### Finding the pressure that gives TaMoSe2S2 (P3m1) the wanted change in volume per atom

Goal: find the pressure that brings the change in volume per atom of TaMoSe2S2 (P3m1) to −7.68 % within 0.30 %, using PBE+D3(BJ) calculations in VASP. Only the following settings can be run: 1.5, 3, 4.5 and 6 GPa.

Starting point: 4.5 GPa, with a result of −6.64 %. This is above the target, but one run alone does not show the trend. The second run, at 1.5 GPa, gives −2.71 %.

The change went the wrong way, so the next setting is 6 GPa, on the opposite side. It yields −8.25 %. The search ends without a match. Between the neighbouring settings 4.5 GPa and 6 GPa the result crosses −7.68 %, but neither run is within tolerance. I record 6 GPa as the closest, with −8.25 %, and estimate by straight-line interpolation that −7.68 % would be reached at about 5.5 GPa.